**Share of Sb replaced by As needed for a target volume per atom in AlIn3Sb4 (Pmm2)**

Target: a volume per atom of 28.9 Å³ for AlIn3Sb4 (Pmm2), within 0.5 Å³. Setting varied: share of Sb replaced by As. Method: AM05 in SIESTA 5.4.2. The data set covers 0, 37.5, 50, 87.5 and 100 % and no other settings.

The first run, at 37.5 %, gives 31.1 Å³. This is too high. One run does not show which way to go, so a second run is made at 0 %. It gives 33.6 Å³. A linear estimate from the last two runs gives about 71 %. We run at the nearest setting, 87.5 %, and get 28.0 Å³. Since the target lies between the runs at 37.5 % and 87.5 %, we try 50 %. The result is 30.3 Å³. The search ends without a match. The target, 28.9 Å³, falls between the results for 50 % and 87.5 %. These are neighbouring settings, but neither is close enough. 87.5 % comes closest, at 28.0 Å³. Linear interpolation puts the target near 73 %.